Screening crystals of space group Cm for a target bulk modulus

This search covers 9 crystals of space group Cm. We seek a bulk modulus of 52.96 GPa within 5.00 GPa. Each candidate is calculated in turn with MACE-MPA-0+D3(BJ) in MACE.

Known values of formation energy from earlier calculations:

```
candidate	formation energy (eV/atom)
Zr2Se3S	-1.4282
ZrHf3Se2S6	-1.6015
Mg2ScGa3O8	-2.5754
Mo3Te2Se3S	-0.5826
HfIn2GeO7	-2.2811
Ga4TeSe3	-0.5220
HfTi2Pb3O9	-2.6020
Zr3Hf3S2N6O	-1.8808
Sc3Al4GaN8	-1.4584
```

Among crystals of space group Cm, those with a higher formation energy mostly have a lower bulk modulus, according to earlier results. The search uses this trend.

A first calculation, for Ga4TeSe3, gives 34.08 GPa.

Below the target, the search moves to a lower formation energy and takes Mo3Te2Se3S (-0.5826 eV/atom). This gives 50.38 GPa.

This crystal matches the target of 52.96 GPa. No further candidates are needed.